## Which share of Hf replaced by Nb gives HfC (rock salt) the wanted shear modulus

Problem: at which share of Hf replaced by Nb does the shear modulus of HfC (rock salt) reach 212.93 GPa, within 0.90 GPa? I answer this with PBEsol calculations in Quantum ESPRESSO 7.5. The settings available to me are 0, 25, 50 and 75 %, and nothing in between.

My first calculation is at 25 %, and the result is 201.70 GPa. This is too low, and one run does not tell me which way to go, so I try 0 %. It gives 192.15 GPa.

A straight line through the last two runs reaches the target at about 54 %. The nearest available setting is 50 %, which gives 210.87 GPa. That moved toward the target but fell short. I continue to 75 % and get 213.18 GPa. I am now within the tolerance of the target and stop after four runs.